### ZrHfO4 (Pmmn): biaxial strain in the (001) plane needed for a given minimum direct gap

Target: minimum direct gap of 7.10 eV for ZrHfO4 (Pmmn), within 0.06 eV. Setting to vary: biaxial strain in the (001) plane. Calculations with GLLB-SC in GPAW 26.7.0. Before these runs, all structures were relaxed with PBEsol. Settings are limited to -2, -1, 0, +1 and +2 %. Other values cannot be run.

First run at -1 %: 7.44 eV. Value too high so far. Direction unknown, so tried 0 %. Got 7.38 eV.

Good direction. Not enough. Tried +1 %: 7.22 eV. By a straight line through the last two points, the target lies at about +1.8 %. The run at +2 %, the closest setting available, gives 6.94 eV. No setting meets the target. The target of 7.10 eV lies between the results for +1 % and +2 %. Neither result is within the tolerance. The closest is +1 %, with 7.22 eV. A straight line between the two results reaches 7.10 eV at about +1.4 %.